Search over share of Se replaced by S for a target mean nearest-neighbour distance of ThSe3 (P2_1/m)

To find the share of Se replaced by S giving ThSe3 (P2_1/m) a mean nearest-neighbour distance of 2.552 Å (tolerance 0.010 Å), a series of r2SCAN+D3(BJ) calculations was run in the unnamed plane-wave code. Runs are limited to 0, 33.3, 50, 83.3 and 100 %.

At 83.3 %, the calculated value is 2.506 Å. The value lies below the target. To fix the direction, a further run at 100 % is made. It gives 2.468 Å. A straight line through the last two points meets the target at about 63 %, so the next run is at 50 %, the nearest available setting. It gives 2.555 Å. The deviation from the target is within the tolerance, which ends the search.

For reference, the runs are tabulated below in the order in which they were carried out.

| share replaced (%) | mean nearest-neighbour distance (Å) |
|---|---|
| 83.3 | 2.506 |
| 100 | 2.468 |
| 50 | 2.555 |